### Finding the thickness of a film with (10-10) faces at which GaSb (wurtzite) reaches a target ionisation energy

At what thickness of a film with (10-10) faces is the ionisation energy of GaSb (wurtzite) 4.69 eV, to within 0.03 eV? We find out with LDA calculations in SIESTA 5.4.2. The crystal structures come from an earlier relaxation with r2SCAN. Runs are possible only at 3.7, 7.5, 11.2 and 14.9 Å.

The first try uses 14.9 Å and yields 4.53 eV.

The first run sits at an end of the available range, and its value is too low. This leaves settings on one side only. The next run uses 7.5 Å and gives 4.68 eV. This meets the target of 4.69 eV within the tolerance, and the search stops.